The question for this part of the work was which of 16 crystals of space group R-3c reaches a band gap of 5.4 eV, within 0.2 eV. We answered it with HSE06@PBE calculations in GPAW, one candidate after another. Structural relaxation had already been carried out with PBEsol before these values were calculated.

The following table lists the candidates together with their mean atomic mass, known in advance.

| candidate | mean atomic mass (u) |
|---|---|
| LuBO3 | 46.76 |
| Cs6Cl4O | 86.84 |
| CaCO3 | 20.02 |
| YAlO3 | 32.78 |
| MgCO3 | 16.86 |
| Ca4PdS6 | 41.74 |
| LaGaO3 | 51.33 |
| Ga2O3 | 37.49 |
| YAlSe3 | 70.56 |
| CaSiO3 | 23.23 |
| ZrCdS3 | 59.96 |
| LuBS3 | 56.39 |
| Cs6I4O | 120.10 |
| SrCO3 | 29.53 |
| CaGeO3 | 32.14 |
| Ba4HfO6 | 74.89 |

Within crystals of space group R-3c, earlier results show the mean atomic mass and the band gap moving in opposite directions for the most part, with a higher mean atomic mass mostly meaning a smaller band gap, and this informed the order of the search.

For Ga2O3, the first candidate, the band gap turned out to be 4.4 eV. The result was too low. We therefore chose a candidate with a lower mean atomic mass, CaSiO3 with 23.23 u, and obtained 5.5 eV. That matches the target of 5.4 eV, and the search was complete.